This search looked for the thickness of a film with (110) faces that gave W (bcc) a density of states near the Fermi level of 0.602 states/eV per atom, within 0.008 states/eV per atom. The density of states near the Fermi level was calculated with PBEsol, using GPAW 26.7.0. The only settings at which runs could be carried out were 4.5, 8.9, 13.4 and 17.9 Å.

I started at 13.4 Å, which gave 0.620 states/eV per atom. The value was above the target. Since one run could not show the direction, a second run was made at 4.5 Å, which gave 0.983 states/eV per atom. Going the other way, the next run was made at 17.9 Å. It gave 0.601 states/eV per atom. This result was close enough to the target of 0.602 states/eV per atom, and the search was stopped after three runs.